Screening films that contain gallium by electron affinity

The task was to find, among 14 films that contain gallium, one whose electron affinity was 4.500 eV within 0.040 eV. Candidates were calculated one at a time with PBE+D3(BJ) in GPAW. The structures had been relaxed beforehand with PBE.

From earlier calculations, the candidates had the following values of band gap:

```
candidate,crystal structure,film,band gap (eV)
AlGa2SbAs2(11-20),P3m1,6.3 Å,0.28
Al3GaAs3P(010),Cm,10.0 Å,0.86
Ga2AsP(11-20),R3m,8.0 Å,1.21
GaInAsN(11-20),R3m,3.7 Å,1.39
Al2Ga2InAs2P3(010),Cm,8.0 Å,1.32
Ga2AsN(11-20),P3m1,5.4 Å,0.52
AlGaAsN(11-20),P3m1,3.6 Å,2.17
AlGaO3(100),C2/m,17.7 Å,3.03
GaBi(110),zinc blende,4.6 Å,0.63
Ga2PN(11-20),R3m,7.1 Å,0.98
Ga3SbAsP(010),Cm,6.2 Å,0.30
Ga2SbP(100),Pmn2_1,6.2 Å,0.68
Ga6As5P(010),Cm,6.1 Å,0.40
AlGaBiSb(11-20),–,"9 Å, Bi at the surface",0.59
```

The choice was guided by earlier results for films that contain gallium: a larger band gap mostly went with a smaller electron affinity.

The electron affinity of AlGa2SbAs2(11-20), the first candidate, was 4.597 eV. The result was above the target, so Ga2AsN(11-20) came next, at a larger band gap of 0.52 eV. It gave 4.497 eV. It met the target of 4.500 eV, so no further crystals were examined.